Out of 13 crystals that contain gallium, we want the one with a transverse speed of sound of 1.5 km/s, within 0.1 km/s. Calculations use SevenNet-l3i5 in SevenNet and treat one candidate at a time.

Previous calculations have already given the mean nearest-neighbour distance of all candidates, summarised below.

```
candidate             mean nearest-neighbour distance (Å)
MgGa3Ni4 (R-3m)                                     2.501
GaInCu2O4 (P-3m1)                                   1.919
GaBiO3 (P6_3/mmc)                                   2.038
AlGaCu2O4 (Imm2)                                    1.895
GaInO3 (P6_3/mmc)                                   2.016
BaSr5GaBiO2 (P4/mmm)                                2.824
LaGaAu2O4 (C2/m)                                    2.059
AlGa5P5N (Cm)                                       2.250
GaCuSeS (Cc)                                        2.339
AlGa5PN5 (Cm)                                       1.982
Al2Ga4P3N3 (P3m1)                                   2.102
Na3Sc3Ga2N6 (P-6)                                   2.029
Ga2In2SbN3 (P1)                                     2.100
```

Earlier results for crystals that contain gallium show that those with a larger mean nearest-neighbour distance mostly have a lower transverse speed of sound. We use this to decide which candidate to try next.

1. The first calculation, for GaInO3, gives 3.3 km/s.
2. That is too high, so the next candidate has a larger mean nearest-neighbour distance: MgGa3Ni4, with 2.501 Å. It gives 1.5 km/s.

The search ends here, since this is the crystal we wanted.